The question is: what biaxial strain in the (0001) plane brings the mean nearest-neighbour distance of Ga3InCd2O8 (R-3m) to 2.0366 Å, to within 0.0010 Å? The calculations use PBEsol in VASP. Only the following settings can be used in a run: -1.2, 0, +1.2 and +2.4 %.

The first setting tried is +1.2 %, which gives 2.0558 Å.

At this point the result is too high. It is known that stretching a crystal usually moves its atoms apart. Applying this, the next setting is -1.2 %, and the run gives 2.0373 Å. This result is within the tolerance, and the search ends after two runs.